The question here is at which biaxial strain in the (001) plane the density of MoSiGe (P4/mmm) reaches 7.586 g/cm³, within 0.010 g/cm³. Calculations with PBEsol in Quantum ESPRESSO 7.5 are used to answer it. The available settings are limited to -0.75, 0, +0.75 and +1.5 %, and no runs are possible between or beyond them.

The first run, at 0 %, gives 7.767 g/cm³.

The value so far is too high. Since stretching a crystal usually lowers its density, the next run moves to +1.5 %, which gives 7.584 g/cm³.

This is within the tolerance, so the search ends here after two runs.